The question is which of 11 point defects in crystals that contain lead has a maximum gap near the Fermi level of 0.60 eV, within 0.08 eV. The maximum gap near the Fermi level is calculated for one candidate at a time, with PBEsol in VASP. The table below gives the distance to the site's neighbours for each candidate. These values come from earlier calculations.

```json
[
  {"candidate": "SnPb4Te5", "crystal structure": "R-3m", "defect": "Bi-doped, cell of 30 atoms", "mean distance to neighbours (Å)": 3.169},
  {"candidate": "Al2PbS4", "crystal structure": "Cccm", "defect": "Zn-doped, cell of 28 atoms", "mean distance to neighbours (Å)": 2.339},
  {"candidate": "Ba2TiPbO6", "crystal structure": "Fm-3m", "defect": "Sr-doped, cell of 30 atoms", "mean distance to neighbours (Å)": 2.886},
  {"candidate": "BaPbS2", "crystal structure": "R-3m", "defect": "As-doped, cell of 28 atoms", "mean distance to neighbours (Å)": 3.085},
  {"candidate": "Ti3PbO7", "crystal structure": "P2_1/m", "defect": "Sn-doped, cell of 44 atoms", "mean distance to neighbours (Å)": 2.395},
  {"candidate": "MgPbSeS", "crystal structure": "R3m", "defect": "Au-doped, cell of 28 atoms", "mean distance to neighbours (Å)": 2.700},
  {"candidate": "PbTiO3", "crystal structure": "P4mm", "defect": "Ba-doped, cell of 30 atoms", "mean distance to neighbours (Å)": 2.763},
  {"candidate": "CdPbSe2", "crystal structure": "P6_3mc", "defect": "Bi-doped, cell of 32 atoms", "mean distance to neighbours (Å)": 2.776},
  {"candidate": "Sn3PbO4", "crystal structure": "–", "defect": "Cu-doped, sheet, cell of 32 atoms", "mean distance to neighbours (Å)": 1.925},
  {"candidate": "HfTiPb2O6", "crystal structure": "R3m", "defect": "12.5% Ag", "mean distance to neighbours (Å)": 2.502},
  {"candidate": "WPbO4", "crystal structure": "P2_13", "defect": "Te-doped, cell of 24 atoms", "mean distance to neighbours (Å)": 1.840}
]
```

For point defects in crystals that contain lead, earlier results link distance to the site's neighbours and maximum gap near the Fermi level. When the distance to the site's neighbours is larger, the maximum gap near the Fermi level is mostly smaller. This guides the search. The first candidate is Zn-doped Al2PbS4. Its maximum gap near the Fermi level comes out at 2.51 eV. Since the result is too high, the next candidate has a larger distance to the site's neighbours. It is Bi-doped SnPb4Te5, whose distance to the site's neighbours is 3.169 Å. The calculation gives 0.29 eV. By a straight line through the last two results, the target lies near a distance to the site's neighbours of 3.053 Å. We take As-doped BaPbS2, whose distance to the site's neighbours of 3.085 Å is closest among those left. It gives 1.38 eV. The guiding rule and the results so far point to a distance to the site's neighbours between 3.085 Å and 3.169 Å. Among the untried candidates, none falls in this interval. The search therefore ends here. Of all the results, Bi-doped SnPb4Te5's value of 0.29 eV came closest.